Which of 10 crystals that contain gallium has a volume per atom of 16.9 Å³, within 0.5 Å³? The volume per atom is calculated for one candidate at a time with PBEsol in VASP 6.6.1.

For each candidate, the mean atomic mass is already known:

| candidate | mean atomic mass (u) |
|---|---|
| Ga2O3 (R-3c) | 37.49 |
| GaSb3 (I4/mmm) | 108.75 |
| Rh3GaC (Pm-3m) | 78.09 |
| ScGa7N8 (Cm) | 40.32 |
| MnGa4 (Im-3m) | 66.77 |
| MgGaF5 (P2/m) | 27.00 |
| GaIn7As8 (F-43m) | 92.05 |
| GaSb2 (I4/mcm) | 104.41 |
| Ga3InN4 (Cm) | 47.50 |
| GaF (zinc blende) | 44.36 |

The choice is guided by a trend seen in earlier results for crystals that contain gallium: those with a higher mean atomic mass mostly show a larger volume per atom. Starting with Ga2O3, the volume per atom comes out at 9.7 Å³. Since the value is too low, the search turns to a higher mean atomic mass, choosing MnGa4 (66.77 u). It gives 16.8 Å³. That matches the target of 16.9 Å³, and the search stops with this crystal.